The task is to find, among 12 crystals of four elements, one with a band gap of 0.9 eV (within 0.2 eV). Candidates are calculated one by one using PBE0 in VASP 6.6.1. The crystal structures were relaxed beforehand with PBEsol.

The table below gives the mean atomic mass of each candidate, which is known beforehand.

```
candidate    structure  mean atomic mass (u)
SrZrPd2Bi2         R3m                134.94
LaSc2AlO6           R3                 35.18
Al4BiSbP2         Pmm2                 62.58
Na3LiCr2O8        Amm2                 21.99
Cs2InCuCl6       P-3m1                 65.69
Y2AlGaN4           I-4                 41.32
Li2TaNbO6           C2                 38.37
GaInSbP            R3m                 84.32
Ca2TiSnO6        Fm-3m                 34.27
Mg2Pb2TeSe3        R3m                103.44
NaSn2BiO6         Cmm2                 56.54
Y2AlGaN4          P2/m                 41.32
```

For crystals of four elements, the mean atomic mass and the band gap have mostly moved in opposite directions in earlier results. So we pick candidates with that in mind.

The first candidate is Cs2InCuCl6. Its band gap comes out at 3.7 eV.

That is above the target. A crystal with a higher mean atomic mass should help, so Mg2Pb2TeSe3 (103.44 u) is next, giving 2.3 eV.

The last result sits above the target. Next comes SrZrPd2Bi2, with its higher mean atomic mass of 134.94 u, and it gives 0.8 eV.

SrZrPd2Bi2 meets the target with 0.8 eV, after three runs.